Calculations with PBEsol in the unnamed plane-wave code determine the pressure that brings the product of resistivity and mean free path of CoSi2 (fluorite) to 9.22 ×10⁻¹⁶ Ω m² within 0.02 ×10⁻¹⁶ Ω m². The available settings are limited to 0, 5, 10, 15 and 20 GPa.

At 20 GPa: 8.77 ×10⁻¹⁶ Ω m². With the value from the extreme setting too low, the search moves inward to 10 GPa, which gives 8.97 ×10⁻¹⁶ Ω m². By a straight line through the last two runs, the target lies at about −2.5 GPa. Run at 0 GPa, the nearest available: 9.22 ×10⁻¹⁶ Ω m². The search is complete after three runs, as this result lies within tolerance.